Among 10 films that contain iron, I am looking for one with a net spin moment per atom of 1.043 μB, within 0.050 μB. I calculate the net spin moment per atom one candidate at a time with PBEsol in VASP.

For each candidate, the density of states near the Fermi level from earlier calculations is listed below.

| candidate | crystal structure | film | DOS within 0.2 eV of the Fermi level (states/eV per atom) |
|---|---|---|---|
| FeGe2(101) | I4/mcm | 7.5 Å | 0.60 |
| KFe2As2(101) | I4/mmm | 3.6 Å | 0.63 |
| FeNiB2(010) | Amm2 | 5.7 Å | 0.53 |
| Fe3NiRu(100) | – | 12 Å, Ru at the surface | 1.41 |
| FeB(110) | I4_1/amd | 5.1 Å | 0.70 |
| Fe2B(100) | I4/mcm | 10.0 Å | 0.86 |
| FeRu(111) | – | 8 Å, Ru at the surface | 1.24 |
| Fe2Ni3Pt3(111) | – | 8 Å, Pt at the surface | 0.82 |
| FeNi2Pd(100) | I4/mmm | 3.6 Å | 1.19 |
| Fe2Ni(001) | Cmcm | 6.8 Å | 1.06 |

I used a trend from earlier results for films that contain iron. Those with a higher density of states near the Fermi level mostly also have a larger net spin moment per atom.

I started with Fe2Ni(001). Its net spin moment per atom comes out as 2.034 μB.

Since the result is too high, I moved to FeNiB2(010), whose density of states near the Fermi level is lower at 0.53 states/eV per atom. The result is 0.203 μB.

From a linear estimate over the last two runs, the density of states near the Fermi level should be about 0.77 states/eV per atom. The closest remaining candidate is Fe2Ni3Pt3(111) at 0.82 states/eV per atom, which gives 1.056 μB.

This is the crystal I was looking for, so the search ends after three runs.